## Screening crystals of space group Cmmm that contain chlorine by maximum zone-centre phonon frequency without LO shift

The goal here is to find, among 10 crystals of space group Cmmm that contain chlorine, one with a maximum zone-centre phonon frequency without LO shift of 278.5 cm⁻¹, within 3.0 cm⁻¹. Candidates were calculated one after another with PBEsol in VASP. For reference, here is the mean nearest-neighbour distance of every candidate, taken from previous calculations.

```
candidate,mean nearest-neighbour distance (Å)
Cs2Ca2BrCl5,2.908
SrBrCl,2.918
Na6ICl5,2.796
Li2CoCl4,2.436
PbBrCl,2.913
Cs5Br2Cl3,3.559
SnBrCl,2.858
CaBrCl,2.768
CsAsCl4,2.615
TlBiCl4,2.760
```

Earlier data on crystals of space group Cmmm that contain chlorine point the way here. Those with a larger mean nearest-neighbour distance mostly show a lower maximum zone-centre phonon frequency without LO shift.

First in line is SrBrCl. Its maximum zone-centre phonon frequency without LO shift is 217.7 cm⁻¹.

Too low, so we looked for a smaller mean nearest-neighbour distance. The choice is CsAsCl4, whose mean nearest-neighbour distance is 2.615 Å, and the result is 272.9 cm⁻¹.

The result lies below the target. We therefore moved to a smaller mean nearest-neighbour distance and tried Li2CoCl4 (2.436 Å), which gives 345.1 cm⁻¹.

After three runs, the search stops without a match. Going by the results so far and the rule that guided the search, the crystal we want should have a mean nearest-neighbour distance between 2.436 Å and 2.615 Å, but none of the candidates not yet computed falls in that range. The closest result came from CsAsCl4, at 272.9 cm⁻¹.